The aim is to identify, among 10 crystals of space group P6_3/mmc, one with a minimum direct gap of 6.44 eV within 0.20 eV, and to this end the candidates are calculated one at a time with PBE0@PBE in GPAW 26.7.0. Before these calculations were carried out, the crystal structures had been relaxed with a different method, PBEsol.

The search can draw on the mean atomic mass, known for every candidate and set out in the table below.

| candidate | mean atomic mass (u) |
|---|---|
| Rb3Sb | 94.5 |
| AlInO3 | 38.0 |
| Zn4Ga2O7 | 39.5 |
| YAlSe3 | 70.6 |
| Li3Sb | 35.6 |
| AlInS3 | 47.6 |
| SiO2 | 20.0 |
| K3Sb | 59.8 |
| Na3Sb | 47.7 |
| MgAgBO3 | 31.8 |

For crystals of space group P6_3/mmc, earlier results indicate that a higher mean atomic mass mostly comes with a smaller minimum direct gap. This relation is used to direct the search. The first candidate is Zn4Ga2O7, and its minimum direct gap is calculated to be 3.58 eV. The result lies below the target, so the next candidate should have a lower mean atomic mass. This is SiO2, whose mean atomic mass is 20.0 u, and it yields 7.94 eV. From a straight line through the last two results, the target should correspond to a mean atomic mass of roughly 26.7 u, and the nearest remaining candidate, MgAgBO3 with 31.8 u, gives 3.89 eV. Across the three runs carried out, no crystal met the requirement. The guiding rule and the values already obtained indicate that the desired mean atomic mass should lie between 20.0 u and 31.8 u, and because none of the untried candidates falls inside these bounds, the search was brought to an end. The nearest value was found for SiO2, namely 7.94 eV.